## Finding the biaxial strain in the (100) plane that gives GeSe (Pnma) the wanted volume per atom

The question here is at which biaxial strain in the (100) plane the volume per atom of GeSe (Pnma) reaches 23.5 Å³, within 0.1 Å³. I answer it with calculations using rev-vdW-DF2 in VASP. The setup allows runs at -3, -2, -1 and 0 %, with no settings in between or beyond these.

The first run, at -1 %, gives 23.2 Å³. So far the result is too low. It is known that stretching a crystal usually gives it more volume. That points to 0 % as the next setting, and it gives 23.6 Å³. That is close enough to the target of 23.5 Å³, and the search stops after two runs.